Search over share of O replaced by S for a target lattice parameter a of Li2O (antifluorite)

This section records a search for the share of O replaced by S at which the lattice parameter a of Li2O (antifluorite) equals 5.641 Å to within 0.050 Å. All runs used PET-OMAD-S in UPET. I can only run the calculation at the following settings: 0, 25, 75 and 100 %.

A first calculation at 0 % gives 4.579 Å.

The first run was at an extreme setting and gave a value that was too low. Only settings on one side of it remain, so I continued with 25 %, which gives 4.881 Å.

Since the step went the right way but stopped short, I continued to 75 %, which gives 5.400 Å.

Taking the last two runs and joining them by a straight line gives about 98 % for the target. Running 100 %, the closest available, gives 5.652 Å.

This is within the tolerance, so I ended the search here.